Crystals of space group R3: selection by minimum direct gap

For 10 crystals of space group R3, the question is which one reaches a minimum direct gap of 3.75 eV within 0.10 eV. One candidate after another is calculated with PBEsol, using GPAW.

Each candidate's volume per atom, from earlier calculations, appears in the table below.

| candidate | volume per atom (Å³) |
|---|---|
| Al2SiSnO6 | 9.9 |
| CsKGeH6O6 | 10.8 |
| ZnCdSi2Se6 | 21.6 |
| Al3InO6 | 9.5 |
| Cd2SiGeO6 | 10.9 |
| Na2BiSbO6 | 12.4 |
| Ti2ZnCdO6 | 10.9 |
| ZrTiCd2O6 | 12.4 |
| CsKSnH6O6 | 11.3 |
| Si5Ge2SnC4 | 14.3 |

Previous results show a trend within crystals of space group R3: a larger volume per atom mostly goes with a smaller minimum direct gap. The search uses this to choose.

The search starts with Al2SiSnO6, whose minimum direct gap is found to be 2.28 eV. The value is below the target. Moving to a smaller volume per atom, the search turns to Al3InO6 (9.5 Å³), which gives 3.73 eV. With this value inside the tolerance, the search is complete after two runs.